For WSeS (Cm), the aim is an effective hole mass of 0.69 mₑ, within 0.01 mₑ. The question is what strain along [010] under uniaxial stress gets there, and PBE+D3(BJ) calculations in GPAW answer it. Here the choice is restricted: a run can be set up at -1.5, 0, +1.5 and +3 %, but nowhere else.

Starting at +1.5 %, the calculation gives 0.71 mₑ.

The value is above the target. With a single point the direction is unclear, so the next run is at 0 %, giving 0.74 mₑ.

The last two points, joined by a straight line, suggest about +2.5 %. Taking the nearest setting, +3 %, the result is 0.68 mₑ.

That is within the tolerance, so the search ends after three runs.